For MoS2 (P6_3/mmc), the pressure is sought at which the maximum zone-centre phonon frequency without LO shift equals 486 cm⁻¹ within a tolerance of 1 cm⁻¹. The calculations are done with LDA in CP2K. A run may be performed at each of the settings 0, 1.5, 3 and 4.5 GPa, but at no other setting.

At 0 GPa, the first calculation yields 478 cm⁻¹. The first run, at the extreme setting, gave a value that was too low, which leaves only one direction open. The run at 1.5 GPa comes next and yields 482 cm⁻¹.

The straight line through the two most recent results meets the target at roughly 3.0 GPa. At 3 GPa, the nearest setting available, the result is 486 cm⁻¹. This lies within the tolerance of the target value, and no further runs are needed.